Among 13 crystals that contain scandium, which one has a formation energy of -0.47 eV/atom, to within 0.10 eV/atom? Each candidate is calculated in turn with SevenNet-l3i5, using SevenNet. For each candidate the mean nearest-neighbour distance is known from earlier work, and the values are shown below.

```
candidate                  mean nearest-neighbour distance (Å)
YSc2N3 (P2_1/m)                                           2.27
Mg2ScNbO6 (P4/mmm)                                        2.09
LaScAl2O6 (I-42m)                                         1.99
ScAl2 (cubic Laves)                                       2.84
ScAlAs2 (P4/mmm)                                          2.70
Sc4S3O3 (R32)                                             2.27
Sc2GeS4 (I-4m2)                                           2.57
ScAlO3 (cubic perovskite)                                 1.97
ScTaO4 (P-1)                                              1.99
Sc5Al2P7 (C2/m)                                           2.57
LaScO3 (P3m1)                                             2.19
YSc2N3 (Immm)                                             2.28
Sc3Ga3In2N8 (Pm)                                          2.03
```

Among crystals that contain scandium, a larger mean nearest-neighbour distance has mostly gone with a higher formation energy in earlier results. This helps us decide which candidate to try.

Our first candidate, LaScO3, gives -3.34 eV/atom. The value lies below the target, and the next choice is therefore ScAl2, with a larger mean nearest-neighbour distance of 2.84 Å. Its result is -0.51 eV/atom. This is the crystal we were looking for, so the search stops here.